We seek, among 12 crystals that contain germanium, a crystal whose shear modulus is 39.00 GPa, to within 3.00 GPa. Candidates are calculated one after another with PET-OMAD-S in UPET 0.3.1. The volume per atom of each candidate has been calculated before. The table that follows reports these results.

| candidate | volume per atom (Å³) |
|---|---|
| Ge3P4 (Fd-3m) | 18.994 |
| TiVGe2 (Pmm2) | 14.743 |
| Ge3N4 (P6_3/m) | 12.367 |
| ZnCu6Ge (P-6m2) | 11.978 |
| HfVSiGe (Pmm2) | 15.558 |
| Pd2Pt2SiGe3 (I4mm) | 15.278 |
| ZrTiSi2Ge2 (C2) | 15.869 |
| Ti3PtGe4 (Pm) | 15.802 |
| GeC (rock salt) | 10.211 |
| Si4Ge3Sn (Pm-3m) | 18.520 |
| Si3GeC2 (C222) | 13.298 |
| IrRuGe2 (Pmc2_1) | 14.693 |

Among crystals that contain germanium, a larger volume per atom has in earlier results mostly gone together with a lower shear modulus. The search draws on this tendency.

The search starts with TiVGe2. The result is 57.02 GPa.

Too high a result points to a crystal with a larger volume per atom. The choice is Ti3PtGe4, with 15.802 Å³. It yields 39.75 GPa.

This meets the target of 39.00 GPa within the tolerance. The crystal sought has been found after two runs.